The question for this part of the work was at what number of layers the band gap of Zr2HfSe6 (R-3) comes to 0.30 eV, within 0.01 eV. We answered it with PBE+D3(BJ) calculations in the unnamed plane-wave code. Only the settings 1, 2, 3 and 4 layers were available for runs, and no values between them have been computed.

A first run at 1 layer yielded 0.41 eV. Since the first result was too high and had come from a setting at the edge of the range, every remaining candidate lay on a single side of it. The search moved to 2 layers, and this run gave 0.30 eV. This lies within the tolerance, so the search ended here after two runs.